Using r2SCAN in VASP, we calculate the formation energy of 13 crystals of three elements one after the other until one of them comes within 0.1000 eV/atom of -0.5420 eV/atom.

Below are the candidates together with their known mean atomic mass.

| candidate | mean atomic mass (u) |
|---|---|
| Ge6TeSe5 (C2/m) | 80 |
| Sr3As2O8 (R-3m) | 42 |
| Ge3SnTe4 (C2/m) | 106 |
| In2SeS (P4/nmm) | 85 |
| TiSi3C4 (P3m1) | 23 |
| YIn3O6 (Pc) | 53 |
| Na2LiF4 (spinel) | 18 |
| TiGeO4 (R-3m) | 31 |
| La2Zr2O7 (Fd-3m) | 52 |
| Ti5SeS3 (Cm) | 46 |
| HfSiO4 (Ima2) | 45 |
| SiSn2Pb (R3m) | 118 |
| HgSn5Se6 (C2/m) | 106 |

Earlier results for crystals of three elements show that those with a higher mean atomic mass mostly also have a higher formation energy. We used this to guide the choice of candidates.

We start with Sr3As2O8, which gives -2.5489 eV/atom.

Since the value is too low, the next choice is In2SeS, with a higher mean atomic mass of 85 u. Its result is -0.5370 eV/atom.

Since this crystal meets the target, we stop here.